**Screening films that contain thallium by electron affinity**

We have been working through 11 films that contain thallium to find one with an electron affinity of 2.9 eV, within 0.1 eV, by calculating the electron affinity of each candidate in turn with r2SCAN in VASP. Before these calculations, the crystal structures had been relaxed with PBEsol. As a starting point, the band gap of each candidate, obtained in earlier calculations, is given in the table below.

```
candidate          crystal structure                     film  band gap (eV)
TiTl2F6(11-20)                 P-3m1                   11.8 Å            3.9
In3Tl2I5(001)                      –  12 Å, Tl at the surface            1.8
Tl2BrCl(11-20)                  R-3m                    9.1 Å            3.3
KMg3Tl2Bi3(100)                    –   7 Å, Tl at the surface            0.5
Tl3IBr2(11-20)                 P-6m2                    6.8 Å            2.5
InTlS2(11-20)                   R-3m                    7.7 Å            1.3
CsTlICl(110)                    P4mm                   17.1 Å            3.1
InTlSe2(101)                  I4/mcm                   10.4 Å            1.6
TlBiTeSe(11-20)                  R3m                    8.7 Å            1.1
AlTlSeS(11-20)                   R3m                    7.3 Å            1.5
CsK3Tl2Br6(11-20)                  –   7 Å, Tl at the surface            3.8
```

Earlier results for films that contain thallium show that those with a larger band gap mostly have a smaller electron affinity, and this was used to guide the choice of candidates. For CsTlICl(110), the first candidate, the electron affinity turned out to be 1.9 eV. That was lower than wanted, so the search continued with InTlSe2(101), which has a smaller band gap at 1.6 eV. Its result was 3.4 eV. A linear estimate from the latest two points places the target at a band gap of about 2.1 eV, and In3Tl2I5(001), whose band gap of 1.8 eV is closest among those left, gave 3.3 eV. With the value above the target, we moved to Tl3IBr2(11-20), whose band gap of 2.5 eV is larger, and found 2.9 eV. That matches the target of 2.9 eV, and the search was complete.